We ask which of 8 sheets that contain copper has an ionisation energy of 5.2 eV, within 0.1 eV. The ionisation energy is calculated with PBEsol in VASP 6.6.1, one candidate at a time.

As a starting point, the following table gives the mean nearest-neighbour distance of each candidate, taken from earlier calculations.

| candidate | mean nearest-neighbour distance (Å) |
|---|---|
| AlCuTe2 | 2.65 |
| CuSbBr4 | 2.69 |
| CuBr | 2.44 |
| CuI | 2.56 |
| CuTe2Br | 2.47 |
| CuBiCl4 | 2.59 |
| Cu2MoS4 | 2.24 |
| CuCl | 2.34 |

Earlier results for sheets that contain copper show that those with a larger mean nearest-neighbour distance mostly have a lower ionisation energy. This trend guides the choice among the candidates. We begin with CuI, for which the calculation gives 4.7 eV. As the value is too low, the next candidate should have a smaller mean nearest-neighbour distance. For CuCl, with 2.34 Å, the calculation gives 5.4 eV. The last two results, joined by a straight line, point to a mean nearest-neighbour distance of about 2.40 Å. We take CuBr, whose mean nearest-neighbour distance of 2.44 Å is closest, and obtain 5.2 eV. The search thus ends with this crystal, which matches the target of 5.2 eV within the tolerance. In total it took three runs.